The target is a surface energy of 2.3 J/m², within 0.1 J/m². There are 15 films that contain platinum to choose from. Candidates are calculated one by one, using EAM in LAMMPS 22 Jul 2025. The table below shows the mean nearest-neighbour distance for each candidate. These values come from earlier calculations.

```
candidate        crystal structure    film  mean nearest-neighbour distance (Å)
Al4CuPt(101)                P4/mmm   6.7 Å                                2.558
AuPt(10-10)                   R-3m   4.1 Å                                2.660
PdPt3Mo2(110)                 Pmm2   4.5 Å                                2.658
Co2Ni2Pt(11-20)                R3m   7.7 Å                                2.479
Au5Pt(100)                    C2/m  14.2 Å                                2.809
Al3Pt2(0001)                 P-3m1  15.7 Å                                2.573
FeCo2Pt(010)                  C2/m   3.9 Å                                2.476
Cu9Au2Pt(0001)               P-3m1  19.2 Å                                2.589
CoCuAuPt(110)                 Pmm2   4.4 Å                                2.552
AlCoAgPt(110)                F-43m   6.4 Å                                2.540
CoCuPt2(110)                  Pmmm   6.5 Å                                2.556
Cu3AgPt2(010)                 Amm2   7.4 Å                                2.587
FeCoPt2(110)                  Pmmm   6.6 Å                                2.550
Au8Pt(001)                  I4/mmm   4.1 Å                                2.688
FePt(110)                   P4/mmm   9.5 Å                                2.586
```

For films that contain platinum, earlier results link two properties. When the mean nearest-neighbour distance is larger, the surface energy is mostly lower. The search follows this trend. The search begins with AlCoAgPt(110). The surface energy is 1.4 J/m². This lies below the target. A smaller mean nearest-neighbour distance should help. FeCo2Pt(010) is taken next, with a mean nearest-neighbour distance of 2.476 Å. The result is 2.6 J/m². Draw a straight line through the last two results. It reaches the target near a mean nearest-neighbour distance of 2.492 Å. The closest remaining candidate is Co2Ni2Pt(11-20), with 2.479 Å. Its result is 2.3 J/m². That is close enough to 2.3 J/m². So this crystal is the answer. It took three runs.